I looked for the share of Au replaced by Co that gives Au (fcc) a mean nearest-neighbour distance of 2.93 Å, allowing 0.02 Å either way. The calculations use PBE in VASP. The available runs cover 0, 25, 50, 75 and 100 % and nothing in between.

At 100 % the result is 2.48 Å. My first run used a setting at one end of the available range, and the value came out too low. That left only the settings on one side. I ran 75 % next, and it gave 2.62 Å. Drawing a straight line through the last two results puts the target at about 20 %. At 25 %, the nearest setting I can use, the result is 2.87 Å. Right direction, but not far enough. At 0 % the result is 2.94 Å. This lies close enough to the target of 2.93 Å, and I stopped after four runs.